The thickness of a film with (110) faces is sought at which NaCl (rock salt) has an electron affinity of 1.903 eV within 0.004 eV. Each run is a PBEsol calculation in VASP 6.6.1. Settings other than 4, 7.9, 11.9 and 15.8 Å are not available.

The first run, at 7.9 Å, gives 1.944 eV. Too high. One run gives no direction, so a second is made at 11.9 Å: 1.906 eV. The result is within the tolerance, so the search stops here, after two runs.